Using MACE-MPA-0 in MACE, I searched for the strain along [0001] under uniaxial stress at which NiCu2Ag (R3m) has a uniaxial stress of 2.5 GPa, to within 0.3 GPa. The available runs cover -2, -1, +1 and +2 % and nothing in between.

The run at -1 % comes out at -1.7 GPa. At this point the value was too low, and it is known that more stretching needs more tensile stress. Following that, I tried +1 %, which gave 1.6 GPa. The linear estimate from the last two points is +1.5 %. I take +2 % as the nearest available setting. It gives 3.2 GPa. This search has no successful setting. Between the neighbouring settings +1 % and +2 % the result passes the target of 2.5 GPa, but neither run lands within the tolerance. I record +2 %, at 3.2 GPa, as the closest. A straight line between the two results crosses the target at about +1.6 %.